Which of these 11 crystals of three elements has a band gap of 4.09 eV, within 0.20 eV? We calculate the band gap one candidate at a time, using GLLB-SC in GPAW 26.7.0. The input structures had already been relaxed using r2SCAN. For every candidate, the mean atomic mass is known in advance. It is given below.

| candidate | structure | mean atomic mass (u) |
|---|---|---|
| B2SbAs | Cm | 54.6 |
| HfSi2N4 | P2_1/m | 41.5 |
| Cs2TiCl6 | Fm-3m | 58.5 |
| Ga2AsP | R3m | 61.3 |
| TaTlS3 | Pnma | 96.3 |
| Ti2SnO6 | C2 | 34.5 |
| Ge3Sn3N8 | R-3m | 49.0 |
| Si8GeSn3 | C2 | 54.5 |
| Ga2HgS4 | Ama2 | 66.9 |
| Ge2SiN4 | R3m | 32.8 |
| NaBF4 | Cmcm | 18.3 |

The choice follows a trend seen in earlier results. For crystals of three elements, those with a higher mean atomic mass mostly have a smaller band gap.

Run 1 is Si8GeSn3. The band gap comes out at 0.65 eV. Too low. We choose Ti2SnO6, with a lower mean atomic mass of 34.5 u. It gives 6.28 eV. Linear estimate from the last two results: mean atomic mass near 42.3 u. Closest remaining candidate: HfSi2N4, at 41.5 u. Result: 4.23 eV. The target was 4.09 eV. This crystal meets it, so the search stops.